Task: among 10 crystals that contain nitrogen, find one with a cohesive energy of 4.045 eV/atom ± 0.040 eV/atom. Candidates are calculated one by one with RPA@HF in VASP 6.6.1. Relaxation of the structures had been done with HSE06+D3 in advance.

For every candidate the mean atomic mass is known beforehand. It is given below.

| candidate | structure | mean atomic mass (u) |
|---|---|---|
| H4CN2O | P-42_1m | 7.51 |
| CuCN | R3m | 29.85 |
| H4CSN2 | P-42_1m | 9.51 |
| AuCN | R3m | 74.33 |
| AsPN2F4 | Cm | 26.24 |
| PNF2 | Cmc2_1 | 20.74 |
| CuCN | P6mm | 29.85 |
| AgCN | R3m | 44.63 |
| AuCN | P6mm | 74.33 |
| AgCN | P6mm | 44.63 |

The selection was guided by earlier results for crystals that contain nitrogen, according to which those with a higher mean atomic mass mostly have a higher cohesive energy. For AgCN (P6mm), taken first, the cohesive energy is found to be 4.154 eV/atom. Too high. Next is CuCN (R3m), whose mean atomic mass is lower (29.85 u). Result: 4.485 eV/atom. The result for CuCN (R3m) moved away from the target, against the rule of thumb. The mean atomic mass is therefore not all that counts. The search is continued. To bring the value down, H4CSN2 is calculated (mean atomic mass 9.51 u, lower): 3.570 eV/atom. Linear estimate: mean atomic mass about 20.07 u. The closest remaining candidate is PNF2, at 20.74 u. Result: 4.031 eV/atom. This matches the target within the tolerance, and the search ends with this crystal.